The target is a maximum zone-centre phonon frequency without LO shift of 328.1 cm⁻¹ for Mg2Si (antifluorite), with a tolerance of 2.0 cm⁻¹. The pressure is varied between runs, each calculated with PBEsol in Quantum ESPRESSO. At settings other than 0, 2, 4 and 6 GPa, no runs could be done.

At 2 GPa, the first calculation yields 298.0 cm⁻¹. This value is too low. Since a single run does not indicate in which direction to proceed, a second run is made at 0 GPa. It gives 280.6 cm⁻¹. Drawing a straight line through the two most recent results gives an estimate of about 5.5 GPa. At the nearest available setting, 6 GPa, the value is 327.3 cm⁻¹. This result is close enough to the target of 328.1 cm⁻¹, so the search stops here, after three runs in total.